## Screening of crystals of space group P-6m2 for a chosen value of the mean nearest-neighbour distance

The aim is to find, among 12 crystals of space group P-6m2, one with a mean nearest-neighbour distance of 2.59 Å to within 0.03 Å. I compute the mean nearest-neighbour distance for one candidate at a time using PBEsol in Quantum ESPRESSO 7.5.

I use the known mean atomic mass of the candidates, given below, to guide the search.

```
candidate,mean atomic mass (u)
Mn2AlAs3,60.27
Zn2SeS,60.45
AgSi3,48.03
MgTiIn2N4,44.73
Li6AsN,16.32
LaMg2Te3F,84.19
In6AgHg,124.67
ScV2IN2,50.29
Sc2TlAs2P,79.19
TaCrN2,65.24
Y4P2O3,51.73
Hf2NbMoN4,75.23
```

Among crystals of space group P-6m2, a higher mean atomic mass has mostly gone with a larger mean nearest-neighbour distance in earlier results, and I rely on this to choose among the candidates.

1. TaCrN2 is calculated first and gives 2.10 Å.
2. Too low. A crystal with a higher mean atomic mass comes next, namely In6AgHg at 124.67 u, which gives 3.19 Å.
3. Drawing a straight line through the two most recent results, I place the target at a mean atomic mass of about 91.96 u. Among those left, LaMg2Te3F (84.19 u) lies nearest and gives 2.80 Å.
4. With the result above the target, I move to Hf2NbMoN4, whose mean atomic mass of 75.23 u is lower. The calculation gives 2.20 Å.
5. From a linear estimate based on the last two results, I expect the target near a mean atomic mass of 81.05 u. The nearest remaining candidate is Sc2TlAs2P, at 79.19 u, which yields 2.58 Å.

The value agrees with 2.59 Å within the tolerance, so this crystal is the answer to the search.